The search covers 15 single layers, and ends when a candidate with an effective electron mass of 0.297 mₑ, within 0.060 mₑ, is found. Each PBE calculation is done in VASP.

The candidates and their minimum direct gap, taken from earlier calculations, are shown below.

```
candidate    minimum direct gap (eV)
CdSnBr6                         2.04
HgSnBr6                         1.87
Ga4Se3S                         1.99
ZnSnBr6                         2.00
ScSbSe3                         1.40
ScCl3                           3.93
ScSbTe3                         0.94
GeSb2Te2Se2                     0.79
Bi5SbSe9                        0.96
GaGeTe                          0.82
ZnCdF4                          3.88
SnSe2                           1.10
WMoTe2S2                        1.44
CuAuCl2O4                       0.88
TiSn2S6                         0.96
```

For single layers, previous results suggest that the effective electron mass is mostly larger when the minimum direct gap is larger, and the candidates are chosen with this in mind.

The first candidate is CdSnBr6, with an effective electron mass of 1.497 mₑ. This is too high, so a crystal with a smaller minimum direct gap is tried next: TiSn2S6, whose minimum direct gap is 0.96 eV. It gives 0.824 mₑ. Since this lies above the target, the next candidate is GaGeTe, with a smaller minimum direct gap of 0.82 eV. It gives 0.053 mₑ. Since this lies below the target, the next candidate is ScSbTe3, with a larger minimum direct gap of 0.94 eV. It gives 0.278 mₑ. That matches the target of 0.297 mₑ, and the search stops after four runs.